On the biaxial strain in the (0001) plane needed for a given in-plane stress in SiO2 (P6_3/mmc)

To find the biaxial strain in the (0001) plane that brings the in-plane stress of SiO2 (P6_3/mmc) to 1.939 GPa within 0.200 GPa, runs with Vashishta in LAMMPS 22 Jul 2025 are made at several settings. Runs could be performed at -2.4, -1.2, +1.2 and +2.4 % and at no other settings.

To begin with, a run at -1.2 % gives -1.015 GPa. The value so far was too low. Since more stretching needs more tensile stress, the next run moved to +1.2 %, which gave 1.097 GPa. The last two runs, joined by a straight line, point to about +2.2 %. The closest available setting, +2.4 %, gives 2.053 GPa. Since this is within the tolerance of the target value, the search was complete after three runs.